# Finding the right share of Sn replaced by In for a target lattice parameter c in SiGe3Sn2 (P3m1)

Using LDA in CP2K 2026.2, I looked for the share of Sn replaced by In at which the lattice parameter c of SiGe3Sn2 (P3m1) equals 10.2961 Å to within 0.0080 Å. I could only run the calculations at 0, 5.56, 12.5 and 25 %, so the answer has to come from those settings.

The first calculation, at 0 %, comes out at 10.1274 Å. Because I had started at an extreme setting and fallen short, there was only one direction left to go. I moved to 12.5 % and obtained 10.1996 Å. Drawing a straight line through the last two results, I expect the target near 29.2 %. I ran the closest available setting, 25 %, and got 10.2912 Å. That result lies within the tolerance, so three runs were all it took.